The question is at which strain along [11-20] under uniaxial stress the volume per atom of SiGe (P-6m2) reaches 21.36 Å³, within 0.03 Å³. Calculations with PBEsol in VASP are used to answer it. Calculations are available only at -2, -1, 0, +1 and +2 %.

A first run at +2 % gives 21.50 Å³. The value so far is too high. It is known that stretching a crystal usually gives it more volume. The next run therefore uses 0 %, which gives 21.24 Å³.

A straight line through the last two runs reaches the target at about +0.9 %. The nearest available setting is +1 %, which gives 21.37 Å³. With this value the target is reached within the tolerance. The search is complete.